**Search among crystals of the CdI2 type for a given minimum direct gap**

This search looks for a minimum direct gap of 1.715 eV, within 0.100 eV, among 8 crystals of the CdI2 type. Each candidate is calculated in turn, using PBE+D3(BJ) in the unnamed code.

The table lists the mean nearest-neighbour distance of each candidate from earlier calculations.

```
candidate  mean nearest-neighbour distance (Å)
HfSe2                                     2.67
ZrS2                                      2.56
SnSe2                                     2.73
HfO2                                      2.11
HfS2                                      2.54
ZrO2                                      2.12
CdCl2                                     2.65
SnS2                                      2.58
```

In earlier results for crystals of the CdI2 type, the mean nearest-neighbour distance and the minimum direct gap mostly move in opposite directions. A larger mean nearest-neighbour distance points to a smaller minimum direct gap. This guides the search.

The search begins with HfO2, which gives 4.853 eV.

Too high. We pick a candidate with a larger mean nearest-neighbour distance, ZrS2 (2.56 Å). The result is 1.410 eV.

Linear estimate: a mean nearest-neighbour distance of about 2.52 Å. Nearest remaining candidate: HfS2 (2.54 Å). Result: 1.789 eV.

This crystal is the match. The search took three runs.